For TiNbCu4 (Amm2), the biaxial strain in the (001) plane is sought at which the density comes to 8.22 g/cm³ (within 0.01 g/cm³). Calculations with PBEsol in VASP were used for this. It should be kept in mind that calculations are possible at -1, -0.5, 0, +0.5 and +1 % and at no other settings.

At 0 %, a value of 8.25 g/cm³ is obtained. The value so far is too high. Since stretching a crystal usually lowers its density, the next run uses +1 %, which gives 8.18 g/cm³.

A straight line through the last two runs reaches the target at about +0.43 %. The nearest available setting is +0.5 %, which gives 8.22 g/cm³. That lies within the tolerance, and no further runs were needed.